Screening crystals that contain tantalum by formation energy

I searched 12 crystals that contain tantalum for a formation energy of -2.5756 eV/atom, with a tolerance of 0.1000 eV/atom, calculating one candidate at a time with PBE in CP2K 2026.2. Here is the volume per atom for each candidate, taken from earlier calculations:

| candidate | structure | volume per atom (Å³) |
|---|---|---|
| TaMo3 | Cmmm | 16.288 |
| TaWMo2P4 | P-6m2 | 18.298 |
| TaNbSi4 | F222 | 14.831 |
| TaNbRu2 | P4/mmm | 16.152 |
| HfTa2C3 | P-3m1 | 11.440 |
| Li2TaVO6 | R3 | 10.274 |
| TaSi3Ge4 | P-43m | 23.346 |
| ScTaGe3Pb | C2 | 19.560 |
| K2TaNbO6 | P4mm | 13.210 |
| HfTaO4 | Cmmm | 12.200 |
| Zr4HfTaNbN7 | Cm | 11.716 |
| TiTaVMoSi8 | Pmm2 | 14.280 |

In earlier results for crystals that contain tantalum, the ones with a larger volume per atom mostly had a higher formation energy, which is what I used here.

1. The first candidate is TaNbRu2, and its formation energy comes out as -0.2922 eV/atom.
2. This is too high, so a crystal with a smaller volume per atom is next: Li2TaVO6, with 10.274 Å³. It gives -2.5176 eV/atom.

So this crystal is the answer, after two runs.